# Zn6Te2Se3S (P3m1): choice of pressure for a target mean nearest-neighbour distance

PBE calculations in Quantum ESPRESSO 7.5 are used to find the pressure that gives Zn6Te2Se3S (P3m1) a mean nearest-neighbour distance of 2.4237 Å. A result within 0.0030 Å counts as a match. No setting other than 0, 1.5, 3 and 4.5 GPa is open for a run.

Starting at 0 GPa gives a value of 2.4808 Å. A value that is too high calls for a change of setting. It is known that pressure usually brings the atoms closer together. This points to 3 GPa. With 3 GPa, the value is 2.4421 Å. A straight line through the last two runs reaches the target at about 4.4 GPa. The nearest available setting is 4.5 GPa. It gives 2.4255 Å. This is within the tolerance of the target. The search ends.

The complete set of runs is tabulated here in sequence.

| pressure (GPa) | mean nearest-neighbour distance (Å) |
|---|---|
| 0 | 2.4808 |
| 3 | 2.4421 |
| 4.5 | 2.4255 |